Looking for the biaxial strain in its plane that gives CrBi2Te2S2 (single layer) a mean nearest-neighbour distance of 2.8521 Å (within 0.0020 Å). Using SevenNet-l3i5 in SevenNet. The available settings are 0, +1.5, +3 and +4.5 %. Nothing in between can be run.

Started at 0 %. Result: 2.8107 Å. +1.5 % is next, because stretching a crystal usually moves its atoms apart and the value so far is too low. It gives 2.8235 Å. A line through the last two points hits the target near +4.9 %. Closest option is +4.5 %. Got 2.8510 Å. Close enough to 2.8521 Å. Search done after three runs.

Run list, oldest first:

```
strain (%)  mean nearest-neighbour distance (Å)
0                                        2.8107
1.5                                      2.8235
4.5                                      2.8510
```